Which pressure puts the lattice parameter a of ZrHf3O8 (R-3m) at 3.521 Å, allowing 0.004 Å either way? Runs with r2SCAN in VASP 6.6.1 provide the answer. The calculations could be run only at 0, 5, 10 and 15 GPa.

We start at 5 GPa. The result is 3.549 Å.

A known effect guides the next step: pressure usually shortens the lattice parameters. The value so far is too high. So the search moves to 15 GPa. That run gives 3.511 Å.

The target lies between the results at 5 GPa and 15 GPa. So the next run is at 10 GPa, between the two. It gives 3.529 Å.

Here the search comes up empty. The target of 3.521 Å falls between the results of the neighbouring settings 10 GPa and 15 GPa. Neither one is close enough. 10 GPa comes nearest, with 3.529 Å. Interpolating in a straight line suggests the target would be reached at about 12.2 GPa.

The runs are gathered in the table that follows. Their order matches the order in which they were made.

```
pressure (GPa)  a (Å)
5               3.549
15              3.511
10              3.529
```